# Which of the crystals with the fcc structure reaches the wanted elastic constant C11

Among 10 crystals with the fcc structure, the one with an elastic constant C11 of 184.1 GPa, within 10.0 GPa, was sought by calculating one candidate after another with r2SCAN+rVV10 in VASP.

The following table gathers the volume per atom of the candidates, taken from earlier calculations.

| candidate | volume per atom (Å³) |
|---|---|
| Ag | 17.02 |
| Co | 10.71 |
| Ni | 10.45 |
| Rh | 13.66 |
| Cu | 11.35 |
| Ir | 14.22 |
| Pt | 15.22 |
| Au | 17.36 |
| Pd | 14.80 |
| Ti | 17.22 |

Among crystals with the fcc structure, a larger volume per atom has mostly gone along with a lower elastic constant C11 in earlier results, which served as a guide in this search.

Pd is taken first, and its elastic constant C11 comes to 228.8 GPa. The value is too high, which points to a crystal with a larger volume per atom, and Pt, whose volume per atom is 15.22 Å³, yields 344.6 GPa. Contrary to the rule of thumb, Pt takes the value further from the target, which shows that the volume per atom does not decide everything, and the search continues. Since the result lies above the target, the next candidate has a larger volume per atom. It is Au, at 17.36 Å³, and it gives 181.6 GPa. That matches 184.1 GPa within the tolerance, so this crystal is the one being looked for.